## Screening crystals that contain aluminium for a target volume per atom

Which of these 14 crystals that contain aluminium has a volume per atom of 22.71 Å³, within 0.60 Å³? The volume per atom is calculated with PET-OMat-S in UPET 0.3.1, one candidate at a time.

For every candidate, the mean atomic mass is known in advance. Here it is:

| candidate | mean atomic mass (u) |
|---|---|
| YbAl2Sb2 (P-3m1) | 94.11 |
| Al2GaInBAs5 (R3m) | 62.39 |
| AlMo2B2 (Cmmm) | 48.10 |
| Al3In3SbAs3P2 (P31m) | 69.49 |
| AlGaSbN (R3m) | 58.12 |
| Al4SeS3 (Pm) | 35.38 |
| Al5As4P (R3m) | 46.56 |
| Li2AlGaO4 (Pmn2_1) | 21.82 |
| Al5Ag (P2/m) | 40.46 |
| Al4Co2NiPt (P4/mmm) | 59.95 |
| Al3InN4 (P-43m) | 31.47 |
| Al6NiPt3Ru2 (Cm) | 84.00 |
| Al2GaIn5Te8 (C2) | 107.41 |
| Nb3Al7Ni2 (Fmmm) | 48.75 |

As a guide, earlier results show that crystals that contain aluminium with a higher mean atomic mass mostly have a larger volume per atom.

The first crystal calculated is Al3InN4. Its volume per atom is 11.84 Å³. Too low. Moving to a higher mean atomic mass, the next choice is Al3In3SbAs3P2 (69.49 u), which yields 26.36 Å³. From a straight line through the last two points, the target corresponds to a mean atomic mass of roughly 59.93 u. Among the remaining crystals, Al4Co2NiPt with 59.95 u comes closest. It gives 12.50 Å³. A linear estimate based on the last two results gives a mean atomic mass of about 66.98 u. Since Al2GaInBAs5 is nearest among those left, at 62.39 u, it is calculated next and gives 22.81 Å³. This is the crystal that was being looked for, so the search ends here.